For Al2GaN3 (Cm), the aim is to find the biaxial strain in the (001) plane at which the density comes to 4.226 g/cm³ within 0.006 g/cm³. Calculations with PBE, carried out in VASP 6.6.1, settle the matter. The search is confined to the settings -1, -0.5, 0, +0.5 and +1 %, since these are the only ones at which a run can be made.

The search opens with a run at 0 %, which gives 4.166 g/cm³. It is known that stretching a crystal usually lowers its density. With the current value too low, this fixes the side on which the search must continue, and the run with −0.5 % returned 4.194 g/cm³. Taking the last two results as lying on a straight line gives an estimate of about −1.07 % for the target. The closest setting available is −1 %, where the calculation gives 4.222 g/cm³. This meets the target 4.226 g/cm³ within the tolerance, which concludes the search after three runs.